Goal: among 11 crystals of three elements, find one whose minimum direct gap is 4.76 eV, allowing 0.20 eV either way. We run PBEsol in the unnamed plane-wave code for one candidate at a time.

For each candidate, the mean nearest-neighbour distance is already known from earlier calculations:

```
candidate,mean nearest-neighbour distance (Å)
LuSbO4 (I4_1/a),1.9714
AlGaO3 (C2/m),1.8074
MgSiN2 (P3m1),1.7832
Sc4AlN5 (I4/m),2.1537
HfSiO4 (C2/m),1.7491
Hf3GeO8 (P312),1.8537
Al2SbAs (R3m),2.5257
MgZn4S5 (I-4m2),2.3353
Mg2Zn3O5 (R3m),1.9714
Zn2GeO3 (P6_3mc),1.9904
Al2Ga3Sb5 (Imm2),2.6493
```

To choose among the candidates, we lean on earlier results for crystals of three elements. In those, a larger mean nearest-neighbour distance mostly came with a smaller minimum direct gap. First up is AlGaO3, with a minimum direct gap of 3.53 eV. That is too low. The next candidate, HfSiO4, has a smaller mean nearest-neighbour distance (1.7491 Å) and gives 4.83 eV. This crystal meets the target of 4.76 eV within the tolerance, and the search ends.